Screening crystals of space group I-4m2 for a target band gap

The aim of this numerical experiment is to find, among 10 crystals of space group I-4m2, one whose band gap is 2.34 eV within 0.09 eV. The band gap is calculated with LAK in VASP 6.6.1, one candidate at a time. The structures used here were not relaxed in the present calculations but had previously been relaxed with PBEsol.

The candidates are listed below together with their mean atomic mass, which is known beforehand.

| candidate | mean atomic mass (u) |
|---|---|
| Al2InAs3 | 65.6 |
| AlIn2P3 | 58.3 |
| YSc2InN4 | 43.7 |
| CaMnFeBi2 | 113.8 |
| YInGeSe4 | 84.6 |
| Hf2TiSiO8 | 46.7 |
| Al2InP3 | 43.6 |
| Al2InBi3 | 132.6 |
| Li2PdPbO4 | 48.9 |
| Al2InSb3 | 89.0 |

Since earlier results for crystals of space group I-4m2 show a smaller band gap mostly accompanying a higher mean atomic mass, this relation serves as a guide in the search.

As the first candidate we take YSc2InN4. Its band gap comes out at 1.37 eV. The result is below the target, so we continue with Al2InP3, a candidate with a lower mean atomic mass (43.6 u), and obtain 2.31 eV. This lies within the tolerance around the target of 2.34 eV, so this crystal is the one sought, found after two runs.